Using PBEsol in VASP 6.6.1, we look for the biaxial strain in the (010) plane at which the mean nearest-neighbour distance of ZrNbRu2Si2 (Pm) comes to 2.5295 Å, with a tolerance of 0.0006 Å. For this question, the available settings are -1, 0, +1 and +2 %, and we cannot compute any values in between.

We start at 0 % and obtain 2.5262 Å. So far the result is too low. We know that stretching a crystal usually moves its atoms apart. This points to +2 %, which yields 2.5321 Å. A linear estimate from the last two points puts the target at about +1.1 %. The closest setting available is +1 %, and it yields 2.5298 Å. This result, 2.5298 Å at +1 %, lies close enough to 2.5295 Å, and we stop after three runs.